The question is at which pressure the density of LaPb3 (Cu3Au type) reaches 11.4 g/cm³, within 0.1 g/cm³. I answer it with PBEsol calculations in SIESTA. Only the following settings can be run: 0, 2, 4 and 8 GPa.

At 0 GPa the result is 10.7 g/cm³. Status: the value is too low. From physics, pressure raises the density. I therefore ran 2 GPa next, which returned 11.0 g/cm³.

From the last two runs, a linear estimate points to about 4.7 GPa, so I chose 4 GPa as the nearest available setting. It gives 11.4 g/cm³. This is close enough to the target of 11.4 g/cm³, and the search ends after three runs.